This memo describes a search among 12 crystals of three elements for one with a minimum direct gap of 1.602 eV, within 0.200 eV. Candidates are calculated one by one with PBEsol0 in PySCF. The geometries were taken from an earlier relaxation with PBEsol. The table below lists the known mean atomic mass for each candidate.

| candidate | structure | mean atomic mass (u) |
|---|---|---|
| Al2SbAs | R3m | 62.7 |
| BaTiO3 | cubic perovskite | 46.6 |
| ScAlN2 | P3m1 | 25.0 |
| CsCaH3 | cubic perovskite | 35.2 |
| Pb4TeSe3 | C2/m | 149.2 |
| B2SbP | P-4m2 | 43.6 |
| CdPb2Se3 | P-3m1 | 127.3 |
| SrTiO3 | cubic perovskite | 36.7 |
| KLiTe | P6_3/mmc | 57.9 |
| Cd4TeS3 | P3m1 | 84.2 |
| LiZnP | half-Heusler | 34.4 |
| RbCdF3 | cubic perovskite | 51.0 |

The selection relies on a trend seen in earlier results for crystals of three elements: those with a higher mean atomic mass mostly have a smaller minimum direct gap.

1. The initial candidate is KLiTe, which gives 3.490 eV.
2. Since the result exceeds the target, the next candidate should have a higher mean atomic mass. This is CdPb2Se3 (127.3 u), which gives 1.349 eV.
3. The result lies below the target, so Cd4TeS3 is taken next because of its lower mean atomic mass of 84.2 u. It gives 1.063 eV.
4. Against the expected tendency, Cd4TeS3 gives a result further from the target. The mean atomic mass evidently does not determine the outcome on its own, and the search proceeds. To raise the result, the next crystal has a lower mean atomic mass: Al2SbAs, at 62.7 u. Its calculation gives 1.684 eV.

This is the crystal that was sought, and the search ends.